### Picking a crystal with a given elastic constant C33 from crystals of space group P4/mmm that contain oxygen

The question here is which of 14 crystals of space group P4/mmm that contain oxygen has an elastic constant C33 of 75.4 GPa, within 8.0 GPa. We calculate the elastic constant C33 for one candidate at a time with MACE-MPA-0 in MACE.

For each candidate, the formation energy is already known from earlier calculations:

```
candidate,formation energy (eV/atom)
Ba2RuPbO6,-1.83
Ba2GaSbO6,-2.28
SrRuSO2,-1.31
BaSrPb2O6,-1.80
Li6BrClO2,-1.84
Sr2Hf3PbO9,-3.25
Ba2TaNbO6,-2.96
ZrTaPb2O6,-2.39
Sr2TiBiO6,-2.52
BaSrRu2O6,-1.88
Sr3Ru2SnO9,-2.03
Sr3HfSn2O9,-2.74
Ba3ZrNb2O9,-3.06
CeTiSO2,-2.58
```

In earlier results for crystals of space group P4/mmm that contain oxygen, the crystals with a lower elastic constant C33 were mostly the ones with a higher formation energy, so we use the formation energy to guide the search. Our first calculation is for Ba2TaNbO6. The result is 293.2 GPa. That is too high, so we pick a crystal with a higher formation energy next: SrRuSO2, whose formation energy is −1.31 eV/atom. It gives 77.8 GPa. This is close enough to the target of 75.4 GPa, so the search ends with this crystal after two runs.